# Determination of the share of O replaced by S at which WO3 (ReO3 type) attains a specified bulk modulus

The bulk modulus of WO3 (ReO3 type) is to be brought to 103.6 GPa, within 6.0 GPa, by adjusting the share of O replaced by S. Each run is a vdW-DF-C09 calculation in SIESTA 5.4.2. Results can be obtained at 0, 33.3, 66.7, 83.3 and 100 % and at no other setting.

A first run at 0 % gives 250.4 GPa. At the extreme setting used first, the value was too high. This leaves only the settings on one side to be tried. The run at 66.7 % gives 139.3 GPa. Drawing a straight line through the two latest results gives roughly 88 %. The run is made at 83.3 %, the nearest available, and returns 119.2 GPa. A linear estimate from the last two results places the target near 96 %. The closest setting that can be used is 100 %, which yields 105.2 GPa. The search concludes at 100 %, where the value of 105.2 GPa satisfies the target of 103.6 GPa, after four runs.